Here we search for the pressure that brings the effective hole mass of LaSc2BiO6 (P3m1) to 1.730 mₑ, to within 0.005 mₑ. Each trial is a calculation with PBE in VASP 6.6.1. Only 0, 2.5, 5 and 7.5 GPa are available as settings for the runs, and any answer must be chosen from among them.

Our first calculation, at 0 GPa, yields 1.637 mₑ. Since the first run sat at the edge of the available settings and its value was too low, all remaining candidates lie on one side. Of these, 2.5 GPa comes next, and it gives 1.669 mₑ. If we draw a straight line through the two most recent results, it meets the target near 7.3 GPa. We therefore run at 7.5 GPa, the closest available setting, and get 1.731 mₑ. This is close enough to 1.730 mₑ to count as a match, so no further runs are needed. In total we made three runs.